We ask what share of S replaced by I brings the gap between filled and empty levels of ZrPtSe2S2 (sheet) to 0.67 eV, allowing a deviation of 0.10 eV. The answer is sought through calculations with r2SCAN in VASP 6.6.1. Runs are possible at no settings other than 0, 8.33, 12.5 and 25 %, so the question can be answered only to within the spacing of this set.

Starting at 12.5 %, one obtains 0.38 eV. As the result is too low and one run is not enough to tell the direction, we try 25 % next, which gives 0.09 eV. Since the last change took the result further from the target, the next setting, 8.33 %, lies on the opposite side. It yields 0.42 eV. The last step went the right way but not far enough, so the next run goes further, to 0 %. It gives 0.95 eV. The search therefore stops here. The target value 0.67 eV lies between the results for the adjacent settings 0 % and 8.33 %, but both miss it by more than the tolerance allows. The better of the two is 8.33 %, with 0.42 eV, while a straight line through both results meets the target at approximately 4.4 %.